# Matching a wanted minimum direct gap in SiO2 (I4_1/amd) by changing the strain along [100] under uniaxial stress

The task is to find the strain along [100] under uniaxial stress at which SiO2 (I4_1/amd) has a minimum direct gap of 6.445 eV, within 0.005 eV. I use LDA (VWN) calculations in FLEUR MaX-R8.1 for it. I relaxed the crystal structures beforehand with PBE, a different method from the one behind these values. Keep in mind that the setup allows -2.4, -1.6, -0.8 and 0 % and nothing else.

Starting at 0 %, I get a value of 6.407 eV. A value below the target came from the very first run, which used an extreme setting. Only the settings on the opposite side are left, and −1.6 % is tried next, giving 6.478 eV. A straight line through the last two runs reaches the target at about −0.86 %. The nearest setting available is −0.8 %, and it gives 6.445 eV. That result is close enough to 6.445 eV, and the search ends after three runs.